**Finding a crystal with a chosen transverse speed of sound among crystals of four elements**

We search 12 crystals of four elements for a transverse speed of sound of 2.187 km/s, within 0.100 km/s. Each candidate needs its own calculation. These use PET-OMAD-S+D3(BJ) in UPET.

The volume per atom of each candidate was calculated earlier. The next table gives these values.

<table>
<tr><th>candidate</th><th>structure</th><th>volume per atom (Å³)</th></tr>
<tr><td>ScAl4GaN6</td><td>Cm</td><td>11.0</td></tr>
<tr><td>Mg2SiSnN4</td><td>I-4</td><td>12.0</td></tr>
<tr><td>Zn5Te2Se2S</td><td>R3m</td><td>23.1</td></tr>
<tr><td>Ga4In4As7P</td><td>Pm</td><td>24.2</td></tr>
<tr><td>Al6SbAsP4</td><td>Cm</td><td>21.5</td></tr>
<tr><td>AlCuSi2N4</td><td>I-4</td><td>9.6</td></tr>
<tr><td>Mg5Te2Se2S</td><td>Imm2</td><td>27.0</td></tr>
<tr><td>AlGa2As2N</td><td>I-4m2</td><td>17.9</td></tr>
<tr><td>Al2Ga4P3N3</td><td>C222</td><td>14.7</td></tr>
<tr><td>AlGaIn4As6</td><td>P3m1</td><td>25.6</td></tr>
<tr><td>Y2Al2Ga3N7</td><td>R3m</td><td>10.2</td></tr>
<tr><td>Y2ScAlN4</td><td>P2/m</td><td>11.8</td></tr>
</table>

Earlier results for crystals of four elements show a trend. Those with a larger volume per atom mostly have a lower transverse speed of sound. We use this to choose the next candidate.

We begin with AlCuSi2N4, which gives 5.099 km/s.

The last result is too high. We therefore try Mg5Te2Se2S, whose volume per atom of 27.0 Å³ is larger. This gives 1.782 km/s.

A linear estimate from the last two results points to a volume per atom near 24.9 Å³. The closest remaining candidate is Ga4In4As7P (24.2 Å³). The result is 2.327 km/s.

Draw a straight line through the last two points. It meets the target at a volume per atom of about 24.9 Å³. We take AlGaIn4As6, with 25.6 Å³, which gives 2.235 km/s.

The result is close enough to the target. This crystal is the answer.